**A scan over the strain along [1-100] under uniaxial stress to reach a wanted mean nearest-neighbour distance for AlP (wurtzite)**

Using UPET with PET-OMAD-S, we search for the strain along [1-100] under uniaxial stress at which AlP (wurtzite) has a mean nearest-neighbour distance of 2.3681 Å, to within 0.0010 Å. Runs can be done at -2, -1, 0, +1 and +2 %, but not at any setting in between or beyond.

Our starting point is +2 %, which gives 2.3712 Å. The value we have is too high, and we know that stretching a crystal usually moves its atoms apart. That points us to 0 %. This run gives 2.3661 Å.

A linear estimate from the last two runs points to about +0.8 %. We use +1 %, the nearest setting we can run, and obtain 2.3686 Å. This lies within the tolerance, and we stop here after three runs.